I want to find the pressure at which SrSnO3 (cubic perovskite) has a volume per atom of 12.7 Å³, within 0.1 Å³. For this I use PBEsol in Quantum ESPRESSO. I can only run the calculation at 0, 2.5, 5 and 10 GPa, so I will restrict the search to these settings.

My first calculation is at 0 GPa. It gives 13.4 Å³. The value so far is too high. Since pressure lowers the volume per atom, I move to 5 GPa, which gives 13.0 Å³. If the value changed linearly, the target would be reached at about 8.8 GPa. The closest available setting is 10 GPa. It gives 12.7 Å³. That is within the tolerance, so I stop here.

The next table gathers the runs described so far, listed in the order I ran them.

| pressure (GPa) | volume per atom (Å³) |
|---|---|
| 0 | 13.4 |
| 5 | 13.0 |
| 10 | 12.7 |